Among 12 chlorine-doped crystals, find one with a change in volume per atom of 2.718 % (tolerance 0.100 %). Calculations: MACE-MPA-0 in MACE, one candidate per run.

The distance to the site's neighbours of every candidate is already known from previous calculations:

| candidate | crystal structure | defect | mean distance to neighbours (Å) |
|---|---|---|---|
| In2Cu2SeS3 | C2 | Cl-doped, cell of 32 atoms | 2.838 |
| TiIrO4 | Cmmm | Cl-doped, cell of 24 atoms | 2.398 |
| Pb2SeS | P4/nmm | Cl-doped, cell of 32 atoms | 3.174 |
| Cu2SiS3 | Cmc2_1 | Cl-doped, cell of 36 atoms | 2.742 |
| MgZnO2 | P3m1 | Cl-doped, cell of 36 atoms | 2.451 |
| AlInO3 | R32 | Cl-doped, cell of 40 atoms | 2.354 |
| Cu2ZnSnSe4 | I-4 | Cl-doped, cell of 40 atoms | 2.648 |
| Cd2HgTeS2 | P3m1 | Cl-doped, cell of 24 atoms | 2.999 |
| SrGa2Te2Se2 | Cccm | Cl-doped, cell of 28 atoms | 2.987 |
| HfTi3O8 | C222 | Cl-doped, cell of 36 atoms | 2.465 |
| HgSe | zinc blende | Cl-doped, cell of 32 atoms | 2.975 |
| Al2S3 | R-3c | Cl-doped, cell of 30 atoms | 2.628 |

For chlorine-doped crystals, previous calculations show distance to the site's neighbours and change in volume per atom mostly moving in opposite directions: a larger distance to the site's neighbours, a smaller change in volume per atom. The choice follows from that.

Starting with Cl-doped Cu2SiS3: 1.675 %.

As the value fell short of the target, Cl-doped HfTi3O8, whose distance to the site's neighbours is smaller at 2.465 Å, was calculated next and gave 2.707 %.

That is the one, so no further candidates need to be checked.